The task is to identify which of 9 crystals that contain gallium reaches a minimum direct gap of 3.0 eV within 0.1 eV. Calculations with r2SCAN+rVV10+SOC in the unnamed code treat one candidate at a time. For each candidate, the volume per atom is known from earlier calculations and is given below.

```
candidate	structure	volume per atom (Å³)
KMg2GaS4	I-42m	22.73
Ga3InSe4	P3m1	25.65
YSc2Ga2N5	Imm2	11.34
Ga3InS4	P3m1	22.63
Mg2GaAgS4	I-42m	21.86
AlGa2N3	Imm2	10.99
LiMg2GaS4	I-42m	21.23
Ga3InTe4	P3m1	31.62
Mg2GaAuS4	I-42m	21.57
```

Within crystals that contain gallium, earlier results link a larger volume per atom to a smaller value of minimum direct gap in most cases. The candidates are chosen accordingly.

Starting with Mg2GaAuS4, the minimum direct gap is found to be 1.9 eV. The result lies below the target. The search therefore moves to YSc2Ga2N5, whose volume per atom is smaller at 11.34 Å³, and obtains 1.4 eV. The value for YSc2Ga2N5 departs from the expected trend and moves away from the target. This shows that the volume per atom is not the sole influence. The search continues. Because the result is too low, AlGa2N3 is calculated next. Its volume per atom of 10.99 Å³ is smaller, and it yields 3.0 eV. This crystal fulfils the condition, which concludes the search.